The task is to find which of 12 point defects in crystals that contain nitrogen has a defect formation energy of 5.8 eV, to within 0.3 eV. The defect formation energy is calculated for one candidate at a time with PBEsol in Quantum ESPRESSO. For each candidate, the maximum shift of a host atom from previous calculations is tabulated below.

```
candidate  crystal structure                                               defect  max. shift of a host atom (Å)
ZrTi2N3               I4/mmm  N vacancy (next to 2 Ti and 4 Zr), cell of 29 atoms                          0.073
ZrTiN2                  R-3m                     N interstitial, cell of 29 atoms                          0.651
Sc3Al2N5                C2/m  N vacancy (next to 1 Al and 5 Sc), cell of 29 atoms                          0.084
YIn2N3                 P-3m1   N vacancy (next to 3 In and 3 Y), cell of 23 atoms                          0.066
Zr3CN2                 P-3m1   Zr vacancy (next to 3 C and 3 N), cell of 23 atoms                          0.128
YSc4Al2N7                 Cm           Sc vacancy (site 4 of 4), cell of 41 atoms                          0.261
TiMoN2                  P3m1            N vacancy (site 4 of 4), cell of 31 atoms                          0.065
Ti4CN3                 P-3m1                          C vacancy, cell of 31 atoms                          0.056
Al2GaN3                P-3m1    Al-on-N antisite (next to 6 Al), cell of 24 atoms                          0.180
Ti5CN4                  C2/m           Ti vacancy (next to 6 N), cell of 29 atoms                          0.113
Ti5C2N3                 C2/m                          C vacancy, cell of 29 atoms                          0.109
Zr3Hf2N5                C2/m           Zr vacancy (site 1 of 2), cell of 29 atoms                          0.105
```

Among point defects in crystals that contain nitrogen, a larger maximum shift of a host atom has generally gone with a higher defect formation energy in earlier results, and the search is steered accordingly. The first calculation, for the Ti vacancy in Ti5CN4, yields 4.0 eV. This is below the target, so a crystal with a larger maximum shift of a host atom was chosen next: the Al-on-N antisite in Al2GaN3, whose maximum shift of a host atom is 0.180 Å. It gives 14.4 eV. The last two results, joined by a straight line, point to a maximum shift of a host atom of about 0.125 Å. The Zr vacancy in Zr3CN2, with 0.128 Å, is the closest remaining candidate and gives 5.8 eV. That matches the target of 5.8 eV, so this is the crystal being looked for.